For AlGa3P4 (P-43m), the share of P replaced by As is sought at which the density equals 4.100 g/cm³ within 0.060 g/cm³. All runs use PBE in GPAW 26.7.0. Runs exist for 0, 25, 50, 75 and 100 % only.

A first calculation at 25 % returns 3.838 g/cm³. The result falls short of the target. To find the direction, a second run follows at 50 % and yields 4.131 g/cm³. With that, the result lies within the tolerance, and the search stops after two runs. An exact value of 4.100 g/cm³ corresponds, by interpolation, to about 47.4 %.